# The mean nearest-neighbour distance of CdSiGe2Te5 (P3m1) as a function of biaxial strain in the (0001) plane: locating a target value

Our question concerns CdSiGe2Te5 (P3m1): which biaxial strain in the (0001) plane yields a mean nearest-neighbour distance of 2.8809 Å within 0.0010 Å? We proceed by running rev-vdW-DF2 calculations in VASP. Calculations are available only at -2.4, -1.6, -0.8 and 0 %, so the answer has to be one of these settings.

We begin at 0 % and obtain 2.8835 Å. The value so far is too high. Since stretching a crystal usually moves its atoms apart, the next setting to try is −0.8 %, which gives 2.8767 Å. So the search ends without a match. Between −0.8 % and 0 % the result passes through 2.8809 Å, but neither setting lands within the tolerance. The nearer is 0 % (2.8835 Å). Interpolating linearly, the target would be met at about −0.31 %.